At which biaxial strain in the (001) plane does the band gap of Al2GaBAs4 (P-42m) reach 0.541 eV, to within 0.020 eV? Calculations with PBEsol in GPAW are used to find out. A run may be requested at -1.2, 0, +1.2 and +2.4 %, but not at any other setting.

The search starts at 0 %. The result there is 0.476 eV. The value is too low. A single run cannot tell us in which direction to move, so we try +1.2 % next, which gives 0.367 eV. A linear estimate from the last two runs puts the target at roughly -0.7 %. We therefore run at -1.2 %, the closest available setting, and obtain 0.582 eV. No available setting meets the tolerance. The neighbouring settings -1.2 % and 0 % give results on either side of 0.541 eV, and the closest is -1.2 %, at 0.582 eV. Interpolating linearly between them, the target would be reached at roughly -0.7 %.